**Sheets that contain molybdenum screened for effective hole mass**

Among 8 sheets that contain molybdenum, the target is an effective hole mass of 1.28 mₑ to within 0.03 mₑ. Calculations use GLLB-SC in GPAW 26.7.0 and treat one candidate at a time. Before the property calculations, each structure was relaxed with PBE+D3(BJ).

Earlier calculations already provide the minimum direct gap for each candidate. These values are:

| candidate | form | minimum direct gap (eV) |
|---|---|---|
| Mo2TeSeS2 | 2 layers | 0.76 |
| MoSe2 | single layer | 2.14 |
| MoS2 | single layer | 2.42 |
| Mo2Se3S | single layer | 2.19 |
| W2MoSe3S3 | single layer | 2.34 |
| W2MoTeS5 | 2 layers | 1.52 |
| MoTeSe | 3 layers | 1.51 |
| WMoSe4 | 2 layers | 1.85 |

Earlier results for sheets that contain molybdenum show that those with a larger minimum direct gap mostly have a smaller effective hole mass. This guides the choice of candidates.

Candidate 1, W2MoTeS5, yields 1.40 mₑ.

Since the value is above the target, the next candidate has a larger minimum direct gap: MoSe2 at 2.14 eV, giving 0.66 mₑ.

Too low. Next is WMoSe4, whose minimum direct gap is smaller at 1.85 eV. Result: 1.27 mₑ.

This is the crystal the search was looking for.